The biaxial strain in the (0001) plane at which the mean nearest-neighbour distance of NbReSe2S2 (P-6m2) reaches 2.5101 Å, within 0.0020 Å, is sought here by calculations with PBE+D3(BJ) in VASP. The settings considered here are restricted to -3, -1.5, 0, +1.5 and +3 %.

An initial run is made at 0 % and results in 2.4894 Å.

It is known that stretching a crystal usually moves its atoms apart. With the current value too low, the calculation was therefore repeated at +1.5 %, which yielded 2.4996 Å.

A straight line through the last two runs reaches the target at about +3.0 %. The nearest available setting, +3 %, gives 2.5111 Å.

The target is thus reached within the tolerance, and the search was completed after three runs.